Using HSE06 in VASP 6.6.1, runs on SiO2 (I-42d) are made at several values of shear strain between [100] and [001] until the band gap comes to 7.42 eV, within 0.01 eV. Only the settings 0, +2.25, +4.5 and +6.75 % were available for the calculations.

The series began at 0 %, with a result of 7.59 eV. Because the first run was made at the extreme setting and its result was too high, the search can proceed in one direction only. The run at +4.5 % followed and gave 7.46 eV.

According to a linear estimate based on the last two runs, the target lies at about +5.9 %. The nearest possible setting is +6.75 %, and it gave 7.40 eV. The target of 7.42 eV is bracketed by the results for +4.5 % and +6.75 %, which are neighbours among the available settings. Both miss the tolerance, so no setting is accepted. The result for +6.75 % is the closest, at 7.40 eV. By linear interpolation the target would be reached at about +6.0 %.

All runs mentioned so far are summarised below, in the order they were made.

<table>
<tr><th>strain (%)</th><th>band gap (eV)</th></tr>
<tr><td>0</td><td>7.59</td></tr>
<tr><td>4.5</td><td>7.46</td></tr>
<tr><td>6.75</td><td>7.40</td></tr>
</table>